Which of 9 crystals that contain silver has an effective electron mass of 0.300 mₑ, within 0.020 mₑ? We calculate the effective electron mass for one candidate at a time, with AK13 in VASP. The structures used here had been relaxed with r2SCAN. For each candidate, the minimum direct gap from earlier calculations is listed below.

| candidate | structure | minimum direct gap (eV) |
|---|---|---|
| LiAl2AgO4 | P-6m2 | 3.97 |
| CdAgAuSiS4 | I-4 | 1.94 |
| ScAg2BiS4 | P2/m | 1.74 |
| Al2AgAuO4 | P-6m2 | 2.56 |
| LiCdAgSiS4 | I-4 | 3.20 |
| Al2CuAgO4 | P-6m2 | 2.33 |
| CdCuAgSiS4 | I-4 | 1.97 |
| BeAg2SnS4 | I-4 | 1.93 |
| NaCdAgSiS4 | I-4 | 3.22 |

Among crystals that contain silver, a larger minimum direct gap has mostly gone with a larger effective electron mass in earlier results, and the choice follows this. The first candidate is Al2CuAgO4, with an effective electron mass of 0.882 mₑ. This is too high, so next is a crystal with a smaller minimum direct gap: ScAg2BiS4, with 1.74 eV. It gives 0.282 mₑ. The target of 0.300 mₑ is met, and the search ends with this crystal.